**Screening crystals that contain lead for a specified mean nearest-neighbour distance**

Which of these 8 crystals that contain lead reaches a mean nearest-neighbour distance of 1.969 Å, within 0.040 Å? Candidates are calculated singly with HSE12s in VASP 6.6.1.

Known beforehand is the mean atomic mass of every candidate:

| candidate | mean atomic mass (u) |
|---|---|
| PbZrO3 (R3m) | 69.28 |
| SrPb2 (CdI2 type) | 167.34 |
| BaPb2 (CdI2 type) | 183.91 |
| SnPbO3 (R3m) | 74.78 |
| HfPbO3 (R3m) | 86.74 |
| PbTiO3 (R3m) | 60.61 |
| BaSrPb4 (P2/m) | 175.62 |
| BaSrPb4 (P2_1/m) | 175.62 |

Earlier results for crystals that contain lead show that a higher mean atomic mass mostly goes with a larger mean nearest-neighbour distance. This guides the choice.

1. The first candidate is BaSrPb4 (P2/m), with a mean nearest-neighbour distance of 3.187 Å.
2. Too high, so the next pick has a lower mean atomic mass: PbTiO3, 60.61 u, giving 1.976 Å.

This is the one looked for. It agrees with 1.969 Å within the tolerance.